Calculations with PBEsol+DMFT in w2dynamics 1.1.5 on the bands of Quantum ESPRESSO 7.5 were used to determine the shear strain between [100] and [001] at which the Sommerfeld coefficient of RuO2 (rutile) reaches 4.685 mJ/(K²·mol of atoms), within 0.004 mJ/(K²·mol of atoms). The geometries were taken from an earlier relaxation with r2SCAN. The DMFT results are for the paramagnetic state at 600 K. No settings other than 0, +2.25, +4.5 and +6.75 % were considered in the calculations.

At 0 %, the first run yields 4.803 mJ/(K²·mol of atoms). A value that was too high was obtained in the first run, which used one of the two extreme settings. The remaining candidates all lay on one side, and +4.5 % was taken next. The result was 4.697 mJ/(K²·mol of atoms).

The direction of the last step was correct, but the step was too small. A run at +6.75 %, further in the same direction, gives 4.688 mJ/(K²·mol of atoms). The target 4.685 mJ/(K²·mol of atoms) is thereby reached within the tolerance, and no further runs were made.